**Looking through crystals of space group Ibam for a given Young's modulus**

Which of these 11 crystals of space group Ibam has a Young's modulus of 204 GPa, within 7 GPa? We find out by running PET-OMat-S in UPET 0.3.1 on one candidate at a time. Here is the mean nearest-neighbour distance for each candidate, taken from earlier calculations.

| candidate | mean nearest-neighbour distance (Å) |
|---|---|
| Li3FeN2 | 2.0212 |
| K2NaAlP2 | 2.8013 |
| Sr2HgP2 | 2.8696 |
| Sr2CdP2 | 2.8475 |
| Ta8Ni3Pt | 2.5635 |
| Lu2Ru3Si5 | 2.4996 |
| Ca2ZnBi2 | 2.9697 |
| Sr2ZnP2 | 2.7357 |
| Sr2Au3PdGe4 | 2.7647 |
| K2NaAlAs2 | 2.8945 |
| Lu2Fe3Si5 | 2.4094 |

Here the mean nearest-neighbour distance helps us. For crystals of space group Ibam, earlier results show that a larger mean nearest-neighbour distance mostly means a lower Young's modulus, so we pick candidates accordingly.

Our first calculation, for Sr2ZnP2, gives a Young's modulus of 65 GPa.

Since we're below the target, we try Lu2Fe3Si5, with its smaller mean nearest-neighbour distance of 2.4094 Å. It gives 250 GPa.

We take a linear estimate through the last two results: a mean nearest-neighbour distance of about 2.4905 Å. The best match left is Lu2Ru3Si5, at 2.4996 Å, which gives 208 GPa.

This crystal meets 204 GPa, and we need to look no further.